At what strain along [010] under uniaxial stress does the band gap of SrSn2PbO6 (Amm2) reach 1.43 eV, to within 0.01 eV? We answer this with PBE calculations in GPAW 26.7.0. Since calculations could be done at -1.5, 0, +1.5 and +3 % only, the question must be answered among these values.

Starting at 0 %, we find 1.38 eV. Too low so far. Since one run alone does not show which way to go, a second one follows at +1.5 %, yielding 1.33 eV. A straight line through the last two runs reaches the target at about −1.5 %. The nearest available setting is −1.5 %, which gives 1.43 eV. We have thus reached 1.43 eV within the tolerance, and the search finishes here.